The aim of this part of the work was to locate the pressure for which the volume per atom of Bi2Te3 (R-3m) equals 32.1 Å³ within a tolerance of 0.1 Å³. The calculations were carried out with MS-B86bl in VASP. Since runs are possible only at 0, 1, 2 and 3 GPa, the answer is restricted to these values.

The first calculation, at 0 GPa, gives 32.8 Å³.

It is known that pressure lowers the volume per atom. As the current result was too high, this pointed to 2 GPa as the next setting, and the run there gave 31.6 Å³.

A straight line through the last two results reaches the target at about 1.2 GPa. The nearest available setting is 1 GPa, which gives 32.1 Å³.

This is close enough to the target of 32.1 Å³ to fall within the tolerance, which ended the search.

The table below lists all of the runs described above in the order in which they were performed.

| pressure (GPa) | volume per atom (Å³) |
|---|---|
| 0 | 32.8 |
| 2 | 31.6 |
| 1 | 32.1 |